We want to know at which pressure the minimum direct gap of KBrO3 (R3m) reaches 3.723 eV, within 0.030 eV. We answer this with r2SCAN calculations in GPAW. Runs are available at 0, 1.5, 3 and 4.5 GPa and at no other settings.

We begin at 0 GPa and obtain 3.937 eV. With the first run at a limit of the range and its value too high, the remaining choices all lie on one side. The run at 1.5 GPa yields 3.712 eV. The result is close enough to the target of 3.723 eV, and no further runs are needed.